**Finding the strain along [0001] under uniaxial stress that gives Sr2InTlHg4 (R-3m) the density we want**

So, for Sr2InTlHg4 (R-3m): which strain along [0001] under uniaxial stress brings its density to 10.375 g/cm³, to within 0.006 g/cm³? We'll work it out with PBEsol, using VASP. The runs are limited to -3.6, -2.4, -1.2 and 0 %, with nothing in between.

We start at 0 % and get 10.300 g/cm³. The value so far is too low, and we know that stretching a crystal usually lowers its density. That points us to −1.2 %, which gives 10.334 g/cm³.

If you draw a straight line through the last two points, it reaches the target near −2.6 %. So we go to −2.4 %, the closest available, and get 10.373 g/cm³. So we're within the tolerance, and that ends the search.

Here is the whole sequence of runs, first to last.

```
strain (%),density (g/cm³)
0,10.300
-1.2,10.334
-2.4,10.373
```